For ZrWMo2N4 (P2/m), we look for the pressure at which the volume per atom equals 10.460 Å³ within 0.007 Å³. Each run uses r2SCAN in VASP. The setting must come from the list 0, 1.5, 3 and 4.5 GPa, as these are the only values at which a run is possible.

We begin at 0 GPa and obtain 10.555 Å³.

So far the value is too high. Given that pressure lowers the volume per atom, the search turns to 3 GPa, where the calculation yields 10.462 Å³. Here the result reaches the target of 10.460 Å³ within the tolerance, and the search ends.